Finding the strain along [100] under uniaxial stress that gives NiPtSiGe (P2_1/m) a target density

The question here is which strain along [100] under uniaxial stress brings the density of NiPtSiGe (P2_1/m) to 10.03 g/cm³ within 0.01 g/cm³, and we address it with PBE in VASP. Because the runs could be performed only at 0, +1, +2 and +3 %, the search for the wanted value is restricted to these settings.

At 0 %, the initial run gives 10.05 g/cm³. The value so far was too high. Because stretching a crystal usually lowers its density, the next run used +2 %, which gave 10.00 g/cm³. Drawing a straight line through the last two results places the target near +0.8 %. The run at +1 %, the nearest possible setting, gives 10.03 g/cm³. This meets the target of 10.03 g/cm³ within the tolerance, and the search stops.